Screening of films with (010) faces for a target value of ionisation energy

This search concerns 14 films with (010) faces, of which one with an ionisation energy within 0.10 eV of 6.91 eV is to be found. Each candidate is evaluated separately in SIESTA 5.4.2 with PBE. The table below lists the band gap of the candidates, as determined in earlier calculations.

```
candidate         crystal structure             film  band gap (eV)
Mg2Cd3Te4Se(010)                 Cm            9.2 Å          1.960
BaSrCuO3(010)                  Imm2            8.1 Å          0.507
Al2B2PN3(010)                    Cm            4.0 Å          0.665
SiGe3Sn2(010)                    Cm  6.4 Å, H-capped          1.304
AlGa3InAs5(010)                  Cm            8.3 Å          1.208
BaGa2As2(010)                P2_1/c           15.2 Å          0.573
Na2Au2TeSe(010)                Amm2            4.7 Å          0.742
YScInN3(010)                   Imm2            4.7 Å          1.442
CuSbSe2(010)                   Pnma            6.1 Å          0.830
ScTaO4(010)                    C2/c            5.4 Å          3.597
Na2PtO2(010)                   Immm            9.3 Å          0.160
YNbO4(010)                     C2/c            5.5 Å          3.957
CaMgC4(010)                      Cm            3.7 Å          3.233
HfSiO4(010)                    Cmmm            9.8 Å          1.034
```

Earlier results for films with (010) faces show that those with a larger band gap mostly have a higher ionisation energy. This is used to guide the choice of candidates.

The search begins with HfSiO4(010), giving 6.71 eV. Being below the target, the result points to a larger band gap. For AlGa3InAs5(010) (band gap 1.208 eV), the calculation gave 4.95 eV. The value obtained for AlGa3InAs5(010) runs counter to the rule of thumb, indicating that the band gap is not all that matters. The search is therefore continued. As the last result is too low, CaMgC4(010), with a larger band gap (3.233 eV), was calculated next and gave 6.59 eV. A linear estimate from the last two points places the target near a band gap of 3.628 eV. The closest remaining candidate is ScTaO4(010), at 3.597 eV, which yielded 6.10 eV. The result for ScTaO4(010) moved away from the target, contrary to the rule of thumb, so the band gap is evidently not the only factor. The search continues. To bring the value up, the next pick had a larger band gap. It was YNbO4(010), whose band gap was 3.957 eV, and the result was 6.96 eV. The target is met by YNbO4(010), at 6.96 eV. The search required five runs.